Using PET-OMat-S+D3(BJ) in UPET, we search for the biaxial strain in the (0001) plane that brings the mean nearest-neighbour distance of Sc2GaIn2N5 (R3m) to 2.227 Å, accepting any result within 0.001 Å. We can run the calculation at -0.75, 0, +0.75 and +1.5 %, but not at settings between these values.

Our first calculation was done at +0.75 %. It gives 2.244 Å. Our current value was too high. Physics helps here: stretching a crystal usually moves its atoms apart. That fixes the side of the next setting, 0 %, and the run there gave 2.235 Å. From a linear estimate through the last two points, the target lies near -0.67 %. We ran the closest available setting, -0.75 %, and obtained 2.227 Å. This result is inside the tolerance, so the search is complete.